Here's the question. We have 9 films with (111) faces. Which one has a surface energy of 0.4 J/m², within 0.1 J/m²? We calculate the surface energy with PBE in GPAW, one candidate at a time.

Here is what earlier calculations give for the mean nearest-neighbour distance of each candidate.

| candidate | crystal structure | film | mean nearest-neighbour distance (Å) |
|---|---|---|---|
| Pd(111) | fcc | 11.2 Å | 2.78 |
| Fe3Si(111) | Cu3Au type | 8.3 Å | 2.51 |
| Ni(111) | fcc | 4.1 Å | 2.44 |
| Pt(111) | fcc | 9.2 Å | 2.80 |
| LiCd(111) | Fd-3m | 15.5 Å | 2.84 |
| LiZn(111) | Fd-3m | 7.1 Å | 2.58 |
| Pd3Sn(111) | Cu3Au type | 9.3 Å | 2.82 |
| AgSn2(111) | fluorite | 7.9 Å | 2.89 |
| Li2Te(111) | antifluorite | 11.3 Å | 2.78 |

We look at earlier results for films with (111) faces. Those with a larger mean nearest-neighbour distance mostly show a lower surface energy. So we choose with that in mind.

We start with Pt(111). Its surface energy comes out at 1.5 J/m².

That's above the target. We go for a larger mean nearest-neighbour distance: AgSn2(111), with 2.89 Å. Result: 0.4 J/m².

That is close enough to 0.4 J/m². We are done after two runs.